### Adjusting biaxial strain in the (0001) plane to reach a set mean nearest-neighbour distance for TiWSeS3 (P3m1)

PBE+D3(BJ) calculations in VASP are used to find at which biaxial strain in the (0001) plane the mean nearest-neighbour distance of TiWSeS3 (P3m1) equals 2.4354 Å, within 0.0009 Å. Calculations can be carried out only at the following settings: -0.75, 0, +0.75 and +1.5 %.

The search starts at +1.5 %, which gives 2.4471 Å. Because stretching a crystal usually moves its atoms apart, a value that is too high indicates which side to search next. The choice is +0.75 %, giving 2.4409 Å.

From a linear estimate through the last two runs, the target lies near +0.08 %. The run at 0 %, the closest available, gives 2.4350 Å. This meets the target of 2.4354 Å within the tolerance, and no further runs are needed after three runs.